## Biaxial strain in the (0001) plane required for a target strain normal to the plane in Ti3Ir3Si2Ge (P-6)

The question addressed is at which biaxial strain in the (0001) plane the strain normal to the plane of Ti3Ir3Si2Ge (P-6) comes to 1.013 %, within 0.200 %. It is answered with PBEsol calculations in VASP 6.6.1. Calculations can be carried out at -2, -1, +1 and +2 % and at no other settings.

The first run, at +2 %, gives -1.796 %. Because a crystal that is stretched in a plane usually gets thinner across it, and the value so far is too low, the search was moved to +1 %. A value of -0.877 % was found. A straight line through the last two runs reaches the target at about -1.1 %. The nearest available setting, -1 %, gives 0.888 %. The result is close enough to 1.013 %, so the search is ended. In total, three runs were made.